The mean nearest-neighbour distance should be 2.469 Å, within 0.050 Å. Candidates: 14 crystals of three elements, calculated in turn with PW91 in SIESTA 5.4.2.

Already available for all candidates is the mean atomic mass:

```
candidate                   mean atomic mass (u)
TaVO5 (Pm)                                 44.56
LuTaO4 (P2_1)                              69.99
CsHgCl3 (cubic perovskite)                 87.97
HgAl2Se4 (I-4)                             81.49
TiTaN2 (P-6)                               64.21
TiAl2Cu (P4/mmm)                           41.34
LiIO3 (P6_3)                               36.37
BaCu2S2 (I4/mmm)                           65.71
LiLaAg2 (P4/mmm)                           90.40
Sn8Se5S3 (C2/m)                            90.04
MgGeN2 (R3m)                               31.24
AlCuO2 (R-3m)                              30.63
B2AsN (R3m)                                27.64
KBiTe2 (R-3m)                             125.82
```

The choice of candidates follows a trend seen earlier for crystals of three elements. Those with a higher mean atomic mass mostly have a larger mean nearest-neighbour distance.

The first candidate is TiTaN2. Its mean nearest-neighbour distance comes out as 2.069 Å.

The result is too low. Moving to a higher mean atomic mass, CsHgCl3 at 87.97 u gives 2.914 Å.

Drawing a straight line through the last two results gives about 75.46 u for the mean atomic mass. Of those left, LuTaO4 (69.99 u) is nearest: 2.041 Å.

Linear estimate: target near mean atomic mass 78.80 u. HgAl2Se4, at 81.49 u, is closest among those left and gives 2.479 Å.

HgAl2Se4 is within tolerance (2.479 Å). Total: four runs.